Calculations with rVV10 in the unnamed code are used to find at which share of S replaced by Te the mean nearest-neighbour distance of HfS2 (CdI2 type) comes to 2.560 Å, within 0.020 Å. Runs could be performed at 0, 25, 62.5, 87.5 and 100 % and at no other settings.

At 100 %, the first run yields 2.919 Å.

With the first run placed at the extreme end of the range and its result too high, the search could only move in one direction. 87.5 % was therefore tried next, giving 2.800 Å.

On a straight line through the two latest results, the target falls at about 62 %, and the run at 62.5 %, the nearest available setting, gives 2.704 Å.

A straight line through the last two runs reaches the target at about 25 %. The nearest available setting is 25 %, which gives 2.629 Å.

Going further in the same direction, a run at 0 % gives 2.569 Å.

That result is within the tolerance, and no further runs were needed.